**The share of Si replaced by Ge at which WSi2 (I4/mmm) reaches a target volume per atom**

At which share of Si replaced by Ge does the volume per atom of WSi2 (I4/mmm) come to 15.080 Å³, within 0.090 Å³? Calculations with PBE, run in GPAW, are used to find out. Results can only be obtained for 0, 33.3, 66.7, 83.3 and 100 %.

The search begins at 100 %, which gives 15.421 Å³.

With the first result too high at an end of the range, only one side of the settings was left to try. Setting 66.7 % came next and yielded 14.845 Å³.

The last two runs, joined by a straight line, reach the target at approximately 80 %. The next run is therefore at 83.3 %, which gives 15.133 Å³.

The result is within the tolerance, and no further runs are needed.